**The strain along [111] under uniaxial stress at which AlN (rock salt) reaches a given minimum direct gap**

Search for the strain along [111] under uniaxial stress that brings the minimum direct gap of AlN (rock salt) to 5.477 eV, within 0.020 eV. The values are calculated with PBEsol in VASP. Only the following settings are available: -1, 0, +1 and +2 %.

Start at 0 %. Result: 5.653 eV. Too high. A single run cannot tell which way to go. The next run is at −1 %: 5.668 eV.

Wrong direction. So +1 %, on the other side, is next. Result: 5.474 eV. The tolerance is met. The search stops here. Exactly 5.477 eV lies at roughly +0.98 %, by interpolation between the runs.